The elastic constant C44 as a criterion for choosing among crystals with the half-Heusler structure that contain silicon

The task is to find a crystal with an elastic constant C44 of 61.8 GPa, within 4.0 GPa, among 10 crystals with the half-Heusler structure that contain silicon. Each candidate is calculated separately with PBEsol in VASP 6.6.1. The table below lists the formation energy of each candidate, as known from earlier calculations.

| candidate | formation energy (eV/atom) |
|---|---|
| HfPdSi | -0.79 |
| NbCoSi | -0.70 |
| VWSi | 0.56 |
| KAlSi | 0.36 |
| TaIrSi | -0.74 |
| ZrPtSi | -1.07 |
| IrMoSi | -0.29 |
| HfPtSi | -1.05 |
| TiPtSi | -0.99 |
| NiMoSi | -0.01 |

Among crystals with the half-Heusler structure that contain silicon, a higher formation energy has in earlier results mostly gone together with a lower elastic constant C44. The search draws on this tendency.

The search starts with KAlSi. The result is 6.7 GPa.

The result falls short of the target. We therefore turn to NbCoSi, whose formation energy of -0.70 eV/atom is lower. Its value is 113.5 GPa.

The straight line through the previous two results points to a formation energy of about -0.19 eV/atom. The nearest candidate left is IrMoSi, whose formation energy is -0.29 eV/atom. The result is 85.8 GPa.

The last two results define a straight line. It reaches the target at a formation energy of roughly 0.07 eV/atom, so NiMoSi, at -0.01 eV/atom, is next. Its value is 45.8 GPa.

The rule that guided the search, together with the results obtained, points to a formation energy between -0.29 eV/atom and -0.01 eV/atom. No candidate that remains untried has a formation energy in this range. The search therefore ends here without a result. Of the crystals computed, NiMoSi came closest, with 45.8 GPa.